A wanted volume per atom for BeTe (rock salt), reached by changing the biaxial strain in the plane normal to [001]

Search over biaxial strain in the plane normal to [001] for BeTe (rock salt). Target volume per atom: 18.10 Å³ within 0.07 Å³. Each run is a PBEsol calculation in the unnamed plane-wave code. Calculations can be done for -2.2, -0.6, -0.35, 0 and +3.76 % and for no other settings.

The first run is at 0 %. It gives 18.64 Å³. The value so far is too high. It is known that stretching a crystal usually gives it more volume. So the next setting is -0.35 %. It gives 18.54 Å³. A straight line through the last two runs reaches the target at about -1.89 %. The nearest available setting is -2.2 %. It gives 18.14 Å³. The target was 18.10 Å³. This result is within the tolerance. No further runs are needed.